The goal is a volume per atom of 36.708 Å³ for CdTe (zinc blende), within 0.010 Å³. We vary the strain along [001] under uniaxial stress and calculate each setting with MACE-MPA-0 in MACE 0.3.16. We pick the answer from -1.6, -0.8, 0, +0.8 and +1.6 %, because those are the only settings we can run.

At 0 %, the first calculation yields 36.819 Å³. So far the result is too high. We know that stretching a crystal usually gives it more volume, so the next run uses −1.6 % and gives 36.705 Å³. This lies within the tolerance, so the search stops here after two runs.